I look for the biaxial strain in the (0001) plane that gives LiTa2AgO6 (R32) a mean nearest-neighbour distance of 2.03 Å, within 0.01 Å. Method: PET-OMat-S, run in UPET 0.3.1. Only -1.5, 0, +1.5 and +3 % can be computed, so I stay with those.

Starting point +3 %. Result: 2.08 Å.

The value so far is too high. Since stretching a crystal usually moves its atoms apart, I moved to 0 %, which gave 2.05 Å.

The last two points, joined by a straight line, put the target near -2.0 %. Closest available: -1.5 %. It gives 2.03 Å.

That is within the tolerance, so I stop here.